**Adjusting biaxial strain in the (001) plane to reach a given volume per atom in Mn2ZnCdTe4 (Cm)**

For Mn2ZnCdTe4 (Cm), the biaxial strain in the (001) plane giving a volume per atom of 31.2 Å³, within 0.1 Å³, is located through PBEsol calculations in VASP. The answer must come from runs at -2, -1, 0, +1 and +2 %, since these are the only settings that can be computed.

The search begins at −2 %, with a result of 30.2 Å³. Stretching a crystal usually gives it more volume. As the value is too low, 0 % is the next setting to try. It gives 30.7 Å³. A straight-line estimate gives about +2.0 %. The nearest setting, +2 %, yields 31.2 Å³. With this result inside the tolerance, the search ends. It took three runs.